At what pressure does the density of PbI2 (2H-MoS2 type) come to 7.53 g/cm³, within 0.10 g/cm³? To find out, we ran PBE+D3(BJ) calculations in the unnamed code at several settings. Only the settings 0, 0.3, 0.7, 1.5, 3, 5 and 10 GPa are available for runs, so the search is limited to these.

The search begins at 0 GPa, where the value is 6.16 g/cm³. Our current value is too low. Physics points the way here: pressure raises the density. Following that, we moved to 0.3 GPa and obtained 6.29 g/cm³. Fitting a straight line through the two most recent results gives about 3.16 GPa, and the nearest setting, 3 GPa, yields 7.08 g/cm³. A straight line through the last two runs reaches the target at about 4.54 GPa. The nearest available setting is 5 GPa, and it gives 7.51 g/cm³. That is close enough to the target of 7.53 g/cm³, and no further runs are needed.